Which of these 10 crystals that contain hafnium has a band gap of 2.881 eV, to within 0.200 eV? We work through them one at a time with LDA in GPAW. The crystal structures were relaxed beforehand with PBE, not with the method used for these values. We have the mean atomic mass for all candidates in hand. Here it is.

```
candidate	mean atomic mass (u)
Zr3HfO8 (Pmm2)	48.3
Ba2HfPbO6 (Fm-3m)	75.6
HfO2 (P4_2/nmc)	70.2
ZrHf3O8 (P-1)	62.9
ZrHfS3O (Amm2)	63.6
HfNbN2 (P4/mmm)	74.9
Hf2TiCN2 (I4/mmm)	74.1
Zr4Hf3Pb (Pmm2)	138.4
HfPb3F10 (Pmmm)	70.7
HfTiPb2O6 (Amm2)	73.7
```

A useful guide for crystals that contain hafnium: in earlier results, a higher mean atomic mass mostly came with a smaller band gap. We choose candidates with this in mind. For HfO2, the first candidate, the band gap is 4.481 eV. Too high. The next candidate is Ba2HfPbO6, with a higher mean atomic mass of 75.6 u, and it gives 1.911 eV. Too low. The next candidate is HfPb3F10, with a lower mean atomic mass of 70.7 u, and it gives 3.000 eV. The result lies within the tolerance, so this crystal is the one we wanted.